Using HSE06@PBE in GPAW, we will calculate the electron affinity of 10 films that contain oxygen one by one until we find one at 5.09 eV, allowing a deviation of 0.20 eV. For the geometry, the structures were taken as relaxed earlier with LDA.

The table below collects the band gap for all candidates, known from earlier calculations.

```
candidate,crystal structure,film,band gap (eV)
Li2HfO3(100),C2/m,9.3 Å,6.13
MgO(001),rock salt,8.3 Å,5.20
MgZnO2(110),P4/mmm,12.6 Å,3.24
YAlO3(11-20),P3m1,9.9 Å,4.39
Li2NbBiO6(11-20),R-3,5.1 Å,2.81
SnO2(100),I4_1/amd,8.0 Å,3.30
SiO2(110),C222_1,12.9 Å,4.16
HfO2(100),P4_2/nmc,14.1 Å,5.38
LiNbO3(11-20),R3c,7.6 Å,4.65
ZnSnO3(001),C2/m,17.4 Å,3.14
```

What do earlier results for films that contain oxygen tell us? Mostly, a larger band gap goes together with a smaller electron affinity, and we will let this guide the choice.

1. The first candidate is MgO(001), and its electron affinity comes out as 1.28 eV.
2. This is too low, so a crystal with a smaller band gap is taken next: Li2NbBiO6(11-20), with 2.81 eV. It gives 5.14 eV.

That value is close enough to the target of 5.09 eV, and this crystal is the one the search was after. It took two runs.